For ScGe2SbTe5 (P3m1), which pressure gives a lattice parameter c of 16.7761 Å, within 0.0200 Å? Each run is a rev-vdW-DF2 calculation in VASP. The set of possible settings is fixed. It consists of 0, 1, 2 and 3 GPa.

A first calculation at 0 GPa yields 17.0638 Å. Because pressure usually shortens the lattice parameters and the current value is too high, the next setting to try is 2 GPa. This yields 16.8114 Å. The step was in the right direction. It was too small. At 3 GPa the value is 16.7140 Å. The target of 16.7761 Å sits between two neighbouring settings, 2 GPa and 3 GPa. Neither result is within the tolerance. The best available choice is 2 GPa, which gives 16.8114 Å. A linear estimate places the target at about 2.4 GPa.